Identification of a crystal with a specified band gap among crystals of three elements

It is asked which of 11 crystals of three elements has a band gap of 4.580 eV, within 0.200 eV. The band gap is calculated with HSE06 in VASP for one candidate at a time. Prior to these calculations, the structures had been relaxed with PBE. The mean atomic mass of each candidate is already known and is listed in the table below.

```json
[
  {"candidate": "Sn3PbTe4 (Pm-3m)", "mean atomic mass (u)": 134},
  {"candidate": "InAlN2 (Pmn2_1)", "mean atomic mass (u)": 42},
  {"candidate": "K2IBr (P4/mmm)", "mean atomic mass (u)": 71},
  {"candidate": "BaMg2Sb2 (P-3m1)", "mean atomic mass (u)": 86},
  {"candidate": "CuSbS2 (C2/c)", "mean atomic mass (u)": 62},
  {"candidate": "YCrO3 (R-3c)", "mean atomic mass (u)": 38},
  {"candidate": "Ga4AsP3 (P-43m)", "mean atomic mass (u)": 56},
  {"candidate": "Cu2BrCl (P3m1)", "mean atomic mass (u)": 61},
  {"candidate": "MgSnP2 (P3m1)", "mean atomic mass (u)": 51},
  {"candidate": "Mn2PI (Cm)", "mean atomic mass (u)": 67},
  {"candidate": "Si3Sn2Pb3 (Pm)", "mean atomic mass (u)": 118}
]
```

Earlier results for crystals of three elements show that those with a higher mean atomic mass mostly have a smaller band gap. This is used to guide the choice of candidates. A value of 4.148 eV results for K2IBr, the first candidate. A crystal with a lower mean atomic mass is needed because the last value is too low. The choice falls on CuSbS2 (mean atomic mass 62 u), which gives 1.831 eV. The result obtained for CuSbS2 does not follow the expected trend and moves away from the target. Hence the mean atomic mass is not all that counts, and additional candidates are calculated. A crystal with a lower mean atomic mass is needed because the last value is too low. The choice falls on YCrO3 (mean atomic mass 38 u), which gives 4.517 eV. Since this value lies within the tolerance, the crystal is identified as the one that was sought, three runs having been made in all.